Which share of Ge replaced by Sn gives SiGe3S8 (C2) a lattice parameter a of 8.4478 Å, within 0.0200 Å? We find out by calculation with PBE in VASP. Runs are available only at 0, 33.3, 66.7 and 100 %.

The starting point is 100 %. There the value is 8.8052 Å. The search starts at the edge of the range of settings. That first value is already too high. So every remaining candidate lies on one side. Next comes 66.7 %. The result is 8.7276 Å.

Right direction, not yet far enough. The run at 33.3 % yields 8.5460 Å. Draw a straight line through the last two results. It meets the target near 15 %. We run the nearest setting, 0 %, and get 8.4613 Å. This meets the target within the tolerance. The search took four runs.